We require a crystal, from 11 films that contain arsenic, whose work function is 4.38 eV (tolerance 0.03 eV). Each candidate is calculated in turn with VASP at the PBE level. Earlier calculations give the following values of mean nearest-neighbour distance for the candidates.

| candidate | crystal structure | film | mean nearest-neighbour distance (Å) |
|---|---|---|---|
| Nb2AsP(010) | Imm2 | 5.1 Å | 2.52 |
| LaIr2As2(100) | P4/nmm | 6.5 Å | 2.60 |
| RuAs2(100) | Pnnm | 5.5 Å | 2.37 |
| CaAl2InAs(11-20) | P3m1 | 8.8 Å | 2.73 |
| NiAsSe(001) | P2_13 | 11.8 Å | 2.39 |
| Ru2AsP(010) | Pmc2_1 | 13.0 Å | 2.29 |
| VAs(001) | Pnma | 6.3 Å | 2.46 |
| CuAs2(100) | Pnnm | 11.9 Å | 2.39 |
| GaNi2As(010) | Pmc2_1 | 5.8 Å | 2.31 |
| LiFeAs(100) | P4/nmm | 5.7 Å | 2.42 |
| BaRu2As2(101) | I4/mmm | 7.9 Å | 2.62 |

In films that contain arsenic, earlier calculations show the work function tending to be smaller when the mean nearest-neighbour distance is larger. Candidates are chosen with this in mind. We began with RuAs2(100), which gives 4.73 eV. Being too high, this points towards a larger mean nearest-neighbour distance. The candidate VAs(001), with a mean nearest-neighbour distance of 2.46 Å, gives 4.70 eV. Since the value is too high, the search moves to a larger mean nearest-neighbour distance and takes LaIr2As2(100) (2.60 Å), which yields 3.87 eV. From the last two results, a linear estimate puts the target at a mean nearest-neighbour distance of roughly 2.51 Å. Among those left, Nb2AsP(010) is nearest with 2.52 Å. It yielded 4.39 eV. The result lies within tolerance of the target of 4.38 eV, so the search closes with this crystal.